At which biaxial strain in the (001) plane does the volume per atom of Co2NiPtSi4 (Pm) come to 12.26 Å³, within 0.01 Å³? This is answered with calculations using PBEsol in VASP. At settings other than -1.5, -1, -0.5 and 0 %, no runs could be done.

We start at 0 %, which gives 12.39 Å³. Up to this point the value was too high. It is known that stretching a crystal usually gives it more volume, so the search moved to −1 % and obtained 12.26 Å³. The difference from the target is within the tolerance, and the search was complete after two runs.